The volume per atom of Co3Cu (I4/mmm) depends on the biaxial strain in the (110) plane. Which biaxial strain in the (110) plane gives 10.935 Å³, within 0.020 Å³? PBEsol calculations in GPAW are used to find out. Runs are available only at -1.6, -0.8, 0, +0.8 and +1.6 %.

At 0 %, the first run gives 10.733 Å³.
So far the value is too low. The search moves to +0.8 % because stretching a crystal usually gives it more volume. Result: 10.835 Å³.
The last two runs, joined by a straight line, point to about +1.58 %. The closest available setting is +1.6 %, which gives 10.944 Å³.
This meets the target of 10.935 Å³. No further runs.